# Finding a target band gap among crystals of space group R-3m

Here we have 8 crystals of space group R-3m. We want one whose band gap is 0.43 eV, give or take 0.02 eV. The runs use rev-vdW-DF2 in VASP, one candidate at a time. The crystal structures were relaxed beforehand with rVV10. Each candidate's mean atomic mass is known in advance. It is listed below.

\begin{tabular}{lr}
\hline
candidate & mean atomic mass (u) \\
\hline
Sc2GeTe4 & 96.1 \\
Sc2SnTe4 & 102.7 \\
Ge2Sn3 & 100.3 \\
Sc2PbTe4 & 115.4 \\
Si3Ge2 & 45.9 \\
Ti2Si4C5 & 24.4 \\
Ge2C3 & 36.3 \\
GeBi2Te4 & 143.0 \\
\hline
\end{tabular}

We choose the next candidate with a rule from earlier results. For crystals of space group R-3m, the band gap is mostly larger when the mean atomic mass is higher.

First we calculate Si3Ge2. Its band gap is 0.00 eV. This lies below the target. So we move to a higher mean atomic mass. Sc2SnTe4 has 102.7 u and gives 0.42 eV. It is within the tolerance, so the search ends with this crystal.